At which volume per atom does the pressure of Rh (diamond) reach 12 GPa, within 1 GPa? This is answered with RPBE calculations in VASP. The available settings are 18.934, 19.795, 20.655, 21.516 and 23.237 Å³. Runs at other values are not possible.

We start at 20.655 Å³ and obtain 5 GPa. So far the result is too low. From physics we know that a smaller volume means a higher pressure. Following that, the next run is at 18.934 Å³, which gives 21 GPa. A straight line through the last two runs reaches the target at about 19.90 Å³. The nearest available setting is 19.795 Å³, which gives 12 GPa. The result falls within the tolerance. No further runs are needed.